# Selecting a crystal by minimum direct gap among crystals that contain carbon

Among 12 crystals that contain carbon, a crystal with a minimum direct gap of 1.964 eV, within 0.100 eV, is sought. Each minimum direct gap comes from a PBE+D3(BJ) calculation in Quantum ESPRESSO 7.5, done one candidate after another. All calculations start from structures relaxed with PBEsol.

Known values of mean atomic mass for all candidates are as follows.

```
candidate,mean atomic mass (u)
Si3C5 (P-43m),18.04
SnC (P6_3mc),65.36
Ge3C5 (P-43m),34.74
SnC (R3m),65.36
SiC (P6_3mc),20.05
SiC (R3m),20.05
LaCuC2O6 (R-3),32.25
Al4C3 (R-3m),20.57
CuAsC2O6 (R-3),25.85
SnC (wurtzite),65.36
CuSbC2O6 (R-3),30.53
SiC (zinc blende),20.05
```

Guiding the choice here is a trend from earlier results for crystals that contain carbon, in which a higher mean atomic mass mostly comes with a smaller minimum direct gap. The first candidate is SiC (P6_3mc), with a minimum direct gap of 3.360 eV. Ge3C5 follows, as its mean atomic mass of 34.74 u is higher and the last result was too high. The result is 1.698 eV. A straight line through the last two results puts the target at a mean atomic mass of about 32.39 u. Of those left, LaCuC2O6 comes nearest (32.25 u), and it gives 1.183 eV. Contrary to the rule of thumb, the value for LaCuC2O6 is further from the target, so more than mean atomic mass matters. The search proceeds. Since the result is too low, Al4C3 is chosen for its lower mean atomic mass (20.57 u). It gives 2.024 eV. This matches the target of 1.964 eV within the tolerance, and after four runs the crystal sought has been found.